Search among crystals of space group Imm2 that contain sulfur for a given formation energy

Goal: which of 14 crystals of space group Imm2 that contain sulfur has a formation energy of -1.263 eV/atom, within 0.040 eV/atom? Formation energy calculated one candidate at a time, with LDA in SIESTA. Known mean atomic mass for each candidate:

```
candidate   mean atomic mass (u)
VW3S8                       71.6
W3MoSe2S6                   83.1
ZnCd2Te2S                   96.2
Zn7SeS6                     52.1
Hg5TeSe2S2                 135.3
Mg3TeSeS                    51.9
Mg5TeSe2S2                  47.1
Nb2TeS3                     68.3
Cd5TeSe2S2                  91.2
Cd4HgS5                     81.1
Zn5TeSe2S2                  67.7
MnZnCdS3                    54.8
Mg3Se2S                     43.8
Ta3SnS8                     76.5
```

Among crystals of space group Imm2 that contain sulfur, earlier results link a higher mean atomic mass to a higher formation energy in most cases. The choice follows this.

Run 1 is Nb2TeS3. Its formation energy comes out at -1.122 eV/atom. Too high. Next comes MnZnCdS3, whose mean atomic mass is lower at 54.8 u. Its result is -0.590 eV/atom. MnZnCdS3 moved away from the target, against the rule of thumb. So mean atomic mass is not all that counts. Search continues. Over target, so lower mean atomic mass next. Candidate Mg3Se2S, mean atomic mass 43.8 u. Result: -1.348 eV/atom. From the last two results, a straight line points to a mean atomic mass of about 45.0 u. Ran Mg5TeSe2S2 (47.1 u): -1.269 eV/atom. This is the crystal we were looking for. The search ends.